The question here is at which biaxial strain in the (0001) plane the minimum direct gap of AlGa7P8 (P3m1) reaches 1.696 eV, within 0.020 eV, and calculations with PBE in GPAW 26.7.0 are used to answer it. It should be said that the structures were not relaxed in these calculations but had been relaxed beforehand with PBEsol. Runs are possible at no settings other than -3, -2, -1 and 0 %, so the question can be answered only to within the spacing of this set.

The first run, at 0 %, gives 1.509 eV.
Since the first run used a boundary setting and fell short of the target, there was no choice about the direction in which to proceed. The following run, with -2 %, gave 1.860 eV.
Taking the last two results as lying on a straight line gives an estimate of about -1.1 % for the target. The closest setting available is -1 %, where the calculation gives 1.686 eV.
With this value inside the tolerance, the search comes to an end.